## The biaxial strain in the (001) plane at which SiGe5N8 (Pm) attains a given band gap

At what biaxial strain in the (001) plane does the band gap of SiGe5N8 (Pm) come to 2.388 eV, within 0.010 eV? This is settled by calculations with vdW-DF2 in SIESTA. Before these calculations, the structures were relaxed with LDA. No settings other than 0, +0.5, +1 and +1.5 % were accessible to the calculations.

At 0 %, the first run yields 2.596 eV.
The value from the first run, made at an extreme setting, exceeds the target. With the search thus confined to one side, +1 % follows and gives 2.469 eV.
By a linear estimate from the last two runs, the target lies at about +1.64 %. The nearest setting, +1.5 %, yields 2.382 eV.
This is close enough to the target, and three runs suffice.

Each run described above appears in the table below, in the order carried out.

\begin{tabular}{lr}
\hline
strain (\%) & band gap (eV) \\
\hline
0 & 2.596 \\
1 & 2.469 \\
1.5 & 2.382 \\
\hline
\end{tabular}